**Pressure required for a given density of Cu2SbBr (P3m1)**

Calculations with PBE+D3(BJ) in VASP determine which pressure brings the density of Cu2SbBr (P3m1) to 6.006 g/cm³, within 0.010 g/cm³. Only the settings 0, 0.5, 1 and 2 GPa are accessible to the calculations.

Run 1 is made at 2 GPa. Result: 6.147 g/cm³.

So far the result is too high. It is known that pressure raises the density. The next setting is therefore 1 GPa, and it yields 6.011 g/cm³. The value is within the tolerance. The search ends.